Finding the biaxial strain in the (0001) plane at which CaH2O2 (P-3m1) attains a target minimum direct gap

At what biaxial strain in the (0001) plane does the minimum direct gap of CaH2O2 (P-3m1) come to 6.62 eV, within 0.01 eV? Calculations with PBE0 in Quantum ESPRESSO 7.5 provide the answer. I took the structures from an earlier relaxation with PBE+D3(BJ). I could run the calculations only at the following settings: -1.5, -0.75, 0, +0.75 and +1.5 %.

My first calculation was made at 0 % and gave 6.76 eV.

The value was too high. Since one run alone does not indicate the direction, a second run followed at +1.5 %, giving 6.62 eV. With this value inside the tolerance, I ended the search, having made two runs.